Sr2ZrSnO6 (P4/m): solving for the biaxial strain in the (001) plane that yields a given mean nearest-neighbour distance

Goal of this workflow: a mean nearest-neighbour distance of 2.159 Å (within 0.001 Å) for Sr2ZrSnO6 (P4/m), reached by adjusting the biaxial strain in the (001) plane. Each run is a PBEsol calculation in GPAW 26.7.0. The set of settings that can be run is fixed to -1, 0, +1 and +2 %.

Our first setting is 0 %, which gives 2.169 Å.

The result so far is too high. Since stretching a crystal usually moves its atoms apart, the next run moves to -1 %, which gives 2.159 Å. This meets the target within the tolerance. The search took two runs in total.